So, for GeSe (single layer), we're looking for the strain along a shortest lattice vector under uniaxial stress where the mean nearest-neighbour distance comes out at 2.491 Å, within 0.001 Å. Each run is an LDA calculation in VASP 6.6.1. Here the choice is fixed in advance: a run is possible at 0, +1.5, +3 and +6 % and at no other setting.

First we try 0 %, which gives 2.499 Å.

Look at where we started: an end of the range, and the value was already too high. Only one direction is left, so we go to +3 %, which gives 2.491 Å.

So we are within the tolerance of the target and can stop here.